For Sn (diamond), the share of Sn replaced by Si is to be found at which the density comes to 5.662 g/cm³, with a tolerance of 0.200 g/cm³. The runs are done with PBEsol in VASP. The runs are restricted to 0, 37.5, 50, 87.5 and 100 %.

A starting run at 87.5 % yields 3.031 g/cm³. The result is too low, and the direction cannot be told from a single run. At 50 %, 4.519 g/cm³ is then found.

From a straight line through the last two results, the target is expected near 21 %. The run is made at 37.5 % and gives 4.887 g/cm³. The linear estimate from the last two runs is about 11 %. At 0 %, the closest setting available, 5.642 g/cm³ is obtained. With this, the target of 5.662 g/cm³ is met within the tolerance, and the search is ended.